Which of 13 crystals of space group Immm has a band gap of 1.06 eV, within 0.06 eV? To find out, I calculated the band gap with WC in FLEUR MaX-R8.1 for one candidate after another. The structures used here had already been relaxed with r2SCAN.

Each candidate is listed below with its mean atomic mass, known in advance.

```
candidate,mean atomic mass (u)
Y2In3N5,59.23
Hf4TiSi5,90.23
TiSi2GeO8,25.39
Hf3Ti3Cr2N8,55.94
VPt2,147.03
Ba2PdO3,71.51
VNi2,56.11
Hf3SiO8,57.63
Mg2VO3,24.59
CdPb2S3,103.83
Y2Al3N5,32.88
NiRh2,88.17
Y2Ga3N5,45.70
```

I chose candidates using a trend from earlier results for crystals of space group Immm. Within this group, a higher mean atomic mass is mostly accompanied by a smaller band gap.

The first candidate was Y2Ga3N5. Its band gap came out as 0.25 eV. Since the result was too low, the next candidate needed a lower mean atomic mass. I chose Mg2VO3, with 24.59 u, and got 1.06 eV. That matches the target of 1.06 eV within the tolerance, which makes this crystal the one sought. The search took two runs.